Take 13 crystals that contain tungsten. We're looking for a formation energy of -0.5190 eV/atom, to within 0.0200 eV/atom. We compute one candidate at a time, with PBE in GPAW.

First, the mean nearest-neighbour distance of each candidate. These come from earlier calculations.

| candidate | structure | mean nearest-neighbour distance (Å) |
|---|---|---|
| Ta3WN2 | Imm2 | 2.16 |
| CuIr2W | P4/mmm | 2.68 |
| PtIrW2 | Pmm2 | 2.75 |
| Ta4NbWC6 | P3m1 | 2.22 |
| TaWMoP3 | R3 | 2.48 |
| WO2 | rutile | 1.98 |
| TaWCN | Cm | 2.20 |
| Ti2WC3 | I4/mmm | 2.15 |
| AgW | Pmma | 2.71 |
| CdW6PbSe6 | P-6 | 2.75 |
| NbVW2Si4Ge4 | Pmma | 2.64 |
| VW | Cmmm | 2.65 |
| VW2Mo3C6 | P3m1 | 2.18 |

Here is a useful trend. Among crystals that contain tungsten, when the mean nearest-neighbour distance is larger, the formation energy is mostly higher too. Earlier results show this. We follow it.

Start with Ti2WC3. It comes out at -0.6216 eV/atom.

Below target. Next is TaWCN, whose mean nearest-neighbour distance is larger, at 2.20 Å. We get -0.5908 eV/atom.

Too low. So next we want a larger mean nearest-neighbour distance. That's Ta4NbWC6, at 2.22 Å. It gives -0.5117 eV/atom.

That matches -0.5190 eV/atom. This is the one. It took three runs.